Runs with SevenNet-l3i5 in SevenNet determine at which biaxial strain in the (001) plane the density of ErZnPb (half-Heusler) equals 9.79 g/cm³, within 0.03 g/cm³. We can run calculations only at -3, -1.5, 0, +1.5 and +3 %.

At 0 %, the first calculation yields 9.96 g/cm³. The current result is too high, and stretching a crystal usually lowers its density. The next run therefore uses +3 % and yields 9.60 g/cm³. A straight line through the last two runs reaches the target at about +1.4 %. The nearest available setting is +1.5 %, which gives 9.78 g/cm³. With the result inside the tolerance around the target of 9.79 g/cm³, the search finishes after three runs.